We want to find, among 11 crystals of two elements, one with a density of 6.096 g/cm³, give or take 0.300 g/cm³. I calculate the density with LDA in SIESTA for one candidate after the other. The table below gives the known mean atomic mass of each candidate.

```
candidate,mean atomic mass (u)
BiH3 (ReO3 type),53
Ge3C2 (Imm2),48
BiSb (R3m),165
NiTe (NiAs type),93
Ir5Re3 (Pmm2),190
TiN (rock salt),31
InAg3 (Cu3Au type),110
Zr4H5 (P-42m),41
PbBi (R-3m),208
NaAg2 (cubic Laves),80
WP (WC type),107
```

Earlier results for crystals of two elements show that those with a higher mean atomic mass mostly have a higher density, so I used that to guide the choice.

First came WP. Its density came out at 12.658 g/cm³.

The result lies above the target. The next candidate was TiN, with a lower mean atomic mass of 31 u, and it gave 5.610 g/cm³.

Drawing a straight line through the last two results, the target should lie near a mean atomic mass of 36 u. The closest remaining candidate is Zr4H5 (41 u), which gave 6.035 g/cm³.

That matches the target of 6.096 g/cm³ within the tolerance, so this is the crystal I was looking for. It took three runs to find it.